Runs with SevenNet-0+D3(BJ) in SevenNet 0.13.0 determine at which pressure the density of Sn2Se3S (P3m1) comes to 6.01 g/cm³, within 0.03 g/cm³. The available settings are limited to 0, 1.5, 3, 4.5 and 6 GPa.

The run at 0 GPa comes first and gives 5.83 g/cm³. The value so far is too low. Since pressure raises the density, the next setting is 3 GPa, which gives 6.19 g/cm³. The last two runs, joined by a straight line, point to about 1.5 GPa. The nearest setting, 1.5 GPa, gives 6.03 g/cm³. The result is within tolerance, which ends the search after three runs.

All runs so far, in chronological order:

\begin{tabular}{lr}
\hline
pressure (GPa) & density (g/cm³) \\
\hline
0 & 5.83 \\
3 & 6.19 \\
1.5 & 6.03 \\
\hline
\end{tabular}